At which biaxial strain in the (0001) plane does the mean nearest-neighbour distance of Mo4Se5S3 (P3m1) reach 2.4767 Å, within 0.0010 Å? Calculations with PBE+D3(BJ) in VASP 6.6.1 answer this. The calculations are limited to -1.6, -0.8, 0, +0.8 and +1.6 %.

The first run, at −1.6 %, gives 2.4553 Å. The current value is too low. Stretching a crystal usually moves its atoms apart, so 0 % is the next choice, and it gives 2.4653 Å. A straight line through the last two runs reaches the target near +1.82 %. The nearest available setting, +1.6 %, gives 2.4767 Å. That is within tolerance, so no further run is needed. The search took three runs.